At which pressure does the lattice parameter a of LaTiNO2 (Pmma) reach 5.597 Å, within 0.007 Å? Calculations with PBE in VASP answer this. Sampling is restricted to 0, 5, 10 and 15 GPa, with nothing in between.

At 0 GPa, the first run gives 5.651 Å.

So far the result is too high. Because pressure usually shortens the lattice parameters, the search turns to 5 GPa. The run there gives 5.597 Å.

This falls within the tolerance, so the search for 5.597 Å ends with two runs.